We look for a crystal among 10 films with (11-20) faces with an electron affinity of 3.7 eV, to within 0.1 eV. Each run covers one candidate, with PBEsol in GPAW.

For each candidate, the band gap from earlier calculations is listed below.

```
candidate,crystal structure,film,band gap (eV)
Tl3IBr2(11-20),P-6m2,9.1 Å,2.243
AlInO3(11-20),R3m,9.7 Å,1.403
MgZn2Te3(11-20),P3m1,4.4 Å,2.540
GeC5(11-20),P3m1,8.3 Å,0.433
Mg3P2(11-20),P-3m1,6.2 Å,0.670
CdS(11-20),wurtzite,10.3 Å,1.705
CuH(11-20),wurtzite,7.1 Å,0.766
Cd3TeSe2(11-20),P3m1,4.4 Å,1.898
SiPbC2(11-20),P3m1,5.1 Å,0.154
Mg2BrCl3(11-20),P-6m2,8.6 Å,3.133
```

Earlier results show that for films with (11-20) faces the band gap and the electron affinity mostly move in opposite directions: a larger band gap, a smaller electron affinity. The choice follows this rule.

The first candidate is AlInO3(11-20), with an electron affinity of 4.4 eV.

Too high. We move to a larger band gap and take MgZn2Te3(11-20) (2.540 eV), which gives 3.0 eV.

A straight line through the last two results puts the target at a band gap of about 1.972 eV. Of the remaining candidates, Cd3TeSe2(11-20) comes nearest (1.898 eV) and gives 3.7 eV.

This crystal is therefore the one looked for. Search complete after three runs.